# Following the volume per atom of Y (hcp) as the biaxial strain in the plane normal to [001] changes, up to the target value

We want the biaxial strain in the plane normal to [001] at which Y (hcp) has a volume per atom of 33.44 Å³, give or take 0.07 Å³. To find it we run r2SCAN calculations with the unnamed plane-wave code. We're limited here, because the only settings available for a run are -2.54, -0.72, 0 and +1.21 %.

The first run is at 0 %, and it comes out at 33.57 Å³. What we have so far is too high. Physics helps here: stretching a crystal usually gives it more volume. Following that, the next setting is -2.54 %, and it gives 32.35 Å³.

The target is somewhere between -2.54 % and 0 %. We pick -0.72 %, which lies between them, and that gives 33.21 Å³. Here the search ends without a setting that works. The target of 33.44 Å³ lies between the results for -0.72 % and 0 %, which are neighbours among the available settings, but neither result is within the tolerance. The closer of the two is 0 %, with 33.57 Å³, and a straight line between the two results would reach the target at about -0.26 %.